Search among crystals that contain caesium for a specified minimum direct gap

The aim is to identify, among 10 crystals that contain caesium, one whose minimum direct gap equals 5.98 eV within 0.20 eV. Each candidate is calculated separately in VASP using r2SCAN+rVV10. Previous calculations give the following values of the volume per atom for the candidates.

```
candidate                   volume per atom (Å³)
CsCdCl3 (cubic perovskite)                 28.49
CsCdF3 (cubic perovskite)                  17.78
Cs2PtI6 (Fm-3m)                            40.67
Cs2PtC2 (P-3m1)                            28.63
Cs2TeCl6 (Fm-3m)                           30.96
CsGeCl3 (R3m)                              30.63
CsCaF3 (cubic perovskite)                  18.18
CsH (rock salt)                            31.31
CsKLaAgCl6 (F-43m)                         31.81
CsPbI3 (cubic perovskite)                  49.79
```

For crystals that contain caesium, previous results show a tendency for the minimum direct gap to be smaller where the volume per atom is larger. This is used to guide the search.

Cs2PtI6 is taken as the starting candidate, and its minimum direct gap is found to be 0.60 eV.

With the value too low, CsCaF3 is chosen next for its smaller volume per atom of 18.18 Å³. The calculation returns 8.02 eV.

With the value too high, CsCdCl3 is chosen next for its larger volume per atom of 28.49 Å³. The calculation returns 3.04 eV.

The search ends here without a match. Judging by the results obtained so far and by the rule that guided the search, the crystal sought should have a volume per atom between 18.18 Å³ and 28.49 Å³, yet none of the candidates not yet computed falls within that interval. The closest value found was that of CsCaF3, at 8.02 eV.